Finding the biaxial strain in the (0001) plane that gives Co3Cu2 (P3m1) a chosen density

The question is which biaxial strain in the (0001) plane gives Co3Cu2 (P3m1) a density of 8.68 g/cm³, with a tolerance of 0.02 g/cm³. Runs with PBE in VASP 6.6.1 settle it. Our calculations admit no settings other than -2, -1, 0, +1 and +2 %.

We begin at 0 % and obtain 8.93 g/cm³.

So far the value is too high. Given that stretching a crystal usually lowers its density, the search turns to +1 %, where the calculation yields 8.81 g/cm³.

A straight line through the last two runs reaches the target at about +2.1 %. The nearest available setting is +2 %, and it gives 8.69 g/cm³.

With this value inside the tolerance, the search stops. It takes three runs in all.